### Memo: which of the crystals that contain tin meets the wanted mean nearest-neighbour distance

The question is which of 11 crystals that contain tin has a mean nearest-neighbour distance of 2.072 Å, within 0.030 Å. I calculate the mean nearest-neighbour distance with CHGNet 0.3.0 in the chgnet package, one candidate at a time. The mean atomic mass is already known for every candidate and is listed below.

```
candidate,mean atomic mass (u)
HfSn3O8 (Pmm2),55.22
Sr3ZrSn2O9 (P4/mmm),49.03
VSn3O8 (Immm),44.59
MgCdSn4O6 (P3m1),58.96
MgMn6Sn6 (P6/mmm),82.01
BaSnO3 (cubic perovskite),60.81
ZrNiSn (half-Heusler),89.54
Si3Ge4Sn (P-43m),61.69
HfSnSe4 (Cmmm),102.18
SnO2 (Pbcn),50.24
Ge2SnTeSe2 (P3m1),91.59
```

I picked the candidate using earlier results for crystals that contain tin, where the mean nearest-neighbour distance is mostly larger when the mean atomic mass is higher.

I began with ZrNiSn. Its mean nearest-neighbour distance comes out as 2.667 Å.

Since the result is above the target, I picked a crystal with a lower mean atomic mass: SnO2, at 50.24 u. It gives 2.076 Å.

That matches the target of 2.072 Å, and the search ends after two runs.